**BN (wurtzite): finding the right strain along [0001] under uniaxial stress for a target volume per atom**

Looking for the strain along [0001] under uniaxial stress that puts the volume per atom of BN (wurtzite) at 5.95 Å³ to within 0.01 Å³, using PBEsol calculations in Quantum ESPRESSO. The available settings are limited to 0, +1.2, +2.4 and +3.6 %, and the answer must be sought among these.

First run at 0 %: 5.88 Å³.

The value so far is too low. Since stretching a crystal usually gives it more volume, the next run uses +2.4 %, which gives 6.01 Å³.

Going by a linear estimate, about +1.3 %. The nearest setting is +1.2 %, giving 5.95 Å³.

That is within the tolerance, so the search stops here after three runs.